Using PET-OMAD-S+D3(BJ) in UPET, I search for the strain along [11-20] under uniaxial stress at which the density of Si4SnC5 (P3m1) equals 4.278 g/cm³, within 0.006 g/cm³. The settings at which I am able to carry out runs are 0, +1.5, +3 and +4.5 %.

The first run, at 0 %, gives 4.317 g/cm³. My result is too high at this point. Since stretching a crystal usually lowers its density, the next setting should be +3 %. It gives 4.238 g/cm³.

A straight line through the last two runs reaches the target at about +1.5 %. The nearest setting available is +1.5 %, which gives 4.276 g/cm³. That is close enough to the target of 4.278 g/cm³, and I stop after three runs.